Calculations with PBE in VASP show at which share of F replaced by Cl the Young's modulus of NaF (rock salt) comes to 37.8 GPa, within 0.8 GPa. The available settings are 0, 25, 50, 75 and 100 %. No others can be used.

A first run at 75 % gives 39.8 GPa.

This is too high. One run does not show which way to go. So a second run is made at 50 %. It gives 45.5 GPa.

This moved away from the target. We turn to the other side, at 100 %. The result is 35.9 GPa.

The search stops here with no match. The results for 75 % and 100 % enclose the target of 37.8 GPa, but neither is close enough. Of the two, 100 % is closer, with 35.9 GPa. A linear estimate puts the target at about 88 %.